# Screening crystals of space group R-3m that contain chlorine for a specified minimum direct gap

The search covers 11 crystals of space group R-3m that contain chlorine, of which one with a minimum direct gap of 2.974 eV, to within 0.100 eV, is required. Each candidate is calculated individually with LDA in GPAW. Earlier calculations provide the formation energy for every candidate, as given in the following table.

```
candidate     formation energy (eV/atom)
Li2ICl                            −1.722
Ba2PCl                            −1.768
CsICl2                            −1.445
Ca2AsCl                           −1.786
Rb2ICl                            −1.942
Ag2ICl                            −0.421
Cs2Cd2Br3Cl3                      −1.598
Tl2ICl                            −0.903
K2BrCl                            −2.071
K2ICl                             −1.942
Na2BrCl                           −1.891
```

The choice is guided by a trend in earlier results for crystals of space group R-3m that contain chlorine: those with a higher formation energy mostly show a smaller minimum direct gap.

1. The first calculation, for Rb2ICl, gives a minimum direct gap of 3.621 eV.
2. Being too high, this value points to a crystal with a higher formation energy. Li2ICl, with −1.722 eV/atom, is calculated next and gives 3.156 eV.
3. A straight line through the last two results places the target at a formation energy of about −1.636 eV/atom. Of the remaining candidates, Cs2Cd2Br3Cl3 comes closest, with −1.598 eV/atom, and gives 0.903 eV.

On the basis of the results obtained so far and the criterion that guided the search, the desired crystal would be expected to have a formation energy between −1.722 eV/atom and −1.598 eV/atom. None of the remaining candidates falls within this interval, and the search therefore ends without a match. The closest result was that of Li2ICl, at 3.156 eV.